We look for a crystal with an entropy at 298 K of 50.0 J/(K·mol of atoms), within 0.9 J/(K·mol of atoms). There are 10 crystals of space group Pm-3m to choose from. Each candidate is calculated on its own, with PET-OMAD-S in UPET. For each candidate, the volume per atom is known from earlier work. Here are the values.

```
candidate  volume per atom (Å³)
Sr3PbO                     26.8
Mg8Si3Sn                   22.1
NaAg3Cl4                   20.5
Ba4Te3Se                   40.4
Sc3AlO                     16.3
Ba4SeS3                    32.8
Hf3NbC4                    11.9
Ca3MgS4                    21.2
Ca3BiN                     22.7
ZrHf3N4                    11.5
```

This rule holds for crystals of space group Pm-3m in earlier results: if the volume per atom is larger, the entropy at 298 K is mostly higher too. It guides the search.

We start with Mg8Si3Sn. Its entropy at 298 K comes out as 28.3 J/(K·mol of atoms). This falls short. We try Ba4SeS3, with a larger volume per atom of 32.8 Å³. It gives 42.0 J/(K·mol of atoms). From the last two points, a straight line suggests a volume per atom near 39.0 Å³. We take Ba4Te3Se, which has 40.4 Å³. The result is 50.5 J/(K·mol of atoms). This value is close enough to 50.0 J/(K·mol of atoms). We have found our crystal.